Our question concerns Ti2TaNbRu4 (P4/mmm): what biaxial strain in the (001) plane brings its volume per atom to 15.479 Å³, give or take 0.020 Å³? To find out, we run PET-OMat-S calculations in UPET 0.3.1. You are limited to the settings -1, 0, +1 and +2 %, and no runs can be made at values in between.

As a starting point we take 0 %, and the result is 15.339 Å³. Since the value is too low and stretching a crystal usually gives it more volume, there is no need to test settings on the other side. The next run, at +2 %, produces 15.632 Å³. A linear estimate from the last two runs puts the target at roughly +1.0 %. The nearest setting available is +1 %, which gives 15.470 Å³. That is close enough to the target of 15.479 Å³, and the search stops after three runs.